Search over strain along [0001] under uniaxial stress for a given volume per atom of MgZrBi2 (R-3m)

The question is which strain along [0001] under uniaxial stress brings the volume per atom of MgZrBi2 (R-3m) to 26.791 Å³, with a tolerance of 0.005 Å³. It is answered with PBEsol calculations in VASP. No runs can be made at settings other than -1, -0.5, 0, +0.5 and +1 %.

The initial run is at 0 %. It gives 26.820 Å³.

So far the result is too high. It is known that stretching a crystal usually gives it more volume. This points to -0.5 % as the next setting, and it gives 26.789 Å³.

With this result the target of 26.791 Å³ is met within the tolerance, after two runs in total.